Maximum zone-centre vibration frequency of SiGe (zinc blende) as a function of share of Ge replaced by C

Task: find the share of Ge replaced by C at which SiGe (zinc blende) has a maximum zone-centre vibration frequency of 423.92 cm⁻¹, give or take 20.00 cm⁻¹. Each run uses LDA in CP2K 2026.2. Calculations can be run at 0, 25, 50, 75 and 100 %, and at no other setting.

Run one, at 75 %, returns 673.73 cm⁻¹. That is too high. A second point is needed to see the trend. At 25 % the value is 580.27 cm⁻¹. Closer, but not there yet. Going further, to 0 %, gives 414.80 cm⁻¹. That is close enough to 423.92 cm⁻¹. The search stops after three runs. For a more precise answer, interpolate between the runs. Exactly 423.92 cm⁻¹ corresponds to about 1.4 %.